Determination of the biaxial strain in the (001) plane at which Ag2Se (P2_12_12_1) attains a specified mean nearest-neighbour distance

The task is to find the biaxial strain in the (001) plane at which Ag2Se (P2_12_12_1) has a mean nearest-neighbour distance of 2.6600 Å, to within 0.0008 Å. The answer is sought through PET-MAD-S 1.6 calculations in UPET. Only the settings -1.5, -0.75, 0, +0.75 and +1.5 % may be used for the runs.

The search begins at +1.5 %, which gives 2.6667 Å. The search has so far produced a value that is too high. Because stretching a crystal usually moves its atoms apart, it proceeds to 0 %, where the result is 2.6549 Å. A straight line through the last two runs reaches the target at about +0.65 %. The nearest available setting, +0.75 %, gives 2.6603 Å. That result lies within the tolerance, and the search is complete.